Determination of the pressure at which AgW3 (Cmmm) attains a specified lattice parameter c

Calculations with PBEsol in SIESTA 5.4.2 are carried out at several values of the pressure until the lattice parameter c of AgW3 (Cmmm) lies within 0.0040 Å of 9.0736 Å. Only the settings 0, 1.5, 3 and 4.5 GPa may be used for the runs.

The first calculation, at 0 GPa, yields 9.1244 Å. Given that pressure usually shortens the lattice parameters, a value that is too high points towards 1.5 GPa. The run at that setting gives 9.1017 Å. A linear estimate from the last two results places the target near 3.4 GPa. The closest setting that can be used is 3 GPa, which yields 9.0817 Å. The change was in the right direction but too small, and 4.5 GPa, further along, is tried next, giving 9.0627 Å. No available setting meets the target. Settings 3 GPa and 4.5 GPa are adjacent and bracket 9.0736 Å, yet both miss it by more than the tolerance. The nearer result, 9.0817 Å, comes from 3 GPa, and a straight line between the two results crosses the target at roughly 3.6 GPa.